## A search among crystals of space group P6_3/mmc that contain carbon for a chosen density of states near the Fermi level

Calculations in SIESTA 5.4.2 with WC give the density of states near the Fermi level of one candidate at a time. The search covers 8 crystals of space group P6_3/mmc that contain carbon. The target is 0.98 states/eV per atom, within 0.02 states/eV per atom. Structure relaxation was done separately, with PBEsol. The table lists the known mean atomic mass of each candidate:

| candidate | mean atomic mass (u) |
|---|---|
| Nb2InC | 78.16 |
| V2PC | 36.22 |
| Nb2AlC | 56.20 |
| HfNb2C | 94.08 |
| Zr2MoC | 72.60 |
| Zr2HfC | 93.24 |
| Nb2GaC | 66.89 |
| Zr2RuC | 73.88 |

Earlier results for crystals of space group P6_3/mmc that contain carbon show a trend. Those with a higher mean atomic mass mostly have a higher density of states near the Fermi level. This guides the choice.

1. The first candidate is Zr2RuC. Its density of states near the Fermi level comes out at 0.68 states/eV per atom.
2. That is too low. So a crystal with a higher mean atomic mass comes next: Zr2HfC, whose mean atomic mass is 93.24 u. It gives 0.53 states/eV per atom.
3. For Zr2HfC, the value went the wrong way. So mean atomic mass alone does not decide the result. We continue. With the result too low, HfNb2C is chosen for its higher mean atomic mass of 94.08 u. It yields 0.99 states/eV per atom.

Close enough. This is the crystal with a result near 0.98 states/eV per atom, and no more candidates are needed.